## A target band gap among crystals of space group Cm that contain sulfur

This section searches 11 crystals of space group Cm that contain sulfur for a band gap of 0.4 eV within 0.1 eV. Each candidate is calculated in turn with PBE in GPAW 26.7.0. For each candidate, the formation energy is already known from earlier calculations:

| candidate | formation energy (eV/atom) |
|---|---|
| SiGe2PbS5 | -0.2785 |
| K6BiSbS8 | -0.8459 |
| Cs2Rb2Se3S3 | -0.8240 |
| Ge2As2Te4S | -0.0238 |
| CdHg3Te2SeS | -0.2719 |
| Cd5Hg5Se8S2 | -0.4268 |
| Cd3Pb3Te3Se2S | -0.4069 |
| Ge6Sn3Te3Se2S4 | -0.2205 |
| Ag2As2Te3S3 | 0.0236 |
| Ag2Bi2Te3S3 | -0.0334 |
| Pt2Sn2SeS7 | -0.3936 |

Among crystals of space group Cm that contain sulfur, a higher formation energy mostly goes with a smaller band gap, according to earlier results. The search uses this to pick the next candidate.

We begin with Ge2As2Te4S, which gives 0.2 eV. The result is too low. A lower formation energy points to Ge6Sn3Te3Se2S4, with -0.2205 eV/atom, and the calculation gives 0.4 eV. With this value within the tolerance, the search has found its crystal after two runs.